This search looks for the shear strain between [001] and [110] at which the band gap of SiO2 (P4_12_12) comes to 6.202 eV, within 0.007 eV. Each run uses rMS-RPBEl in VASP 6.6.1. Only the values 0, +1.5, +3 and +4.5 % can be sampled in the calculations.

At +1.5 %, the first run gives 6.217 eV. This is too high. One run does not show which way to go, so a second run is made at +3 %. It gives 6.183 eV. The results for +1.5 % and +3 % lie on either side of the target of 6.202 eV. These settings are neighbours. Neither is within the tolerance, so no setting fits. The nearest result is 6.217 eV, from +1.5 %. Between the two, a straight line reaches the target at about +2.2 %.